At which biaxial strain in the (10-10) plane does the density of GaN (wurtzite) come to 6.004 g/cm³, within 0.020 g/cm³? Calculations with TM in VASP 6.6.1 are used to answer this. Calculations are available only at the following settings: -2, 0, +1 and +2 %.

At 0 %, the first run yields 6.075 g/cm³. As the result to date is too high, and because stretching a crystal usually lowers its density, the search moves to +1 %. This gives 6.004 g/cm³. This value is acceptable, being within the tolerance, and the search concludes with two runs in all.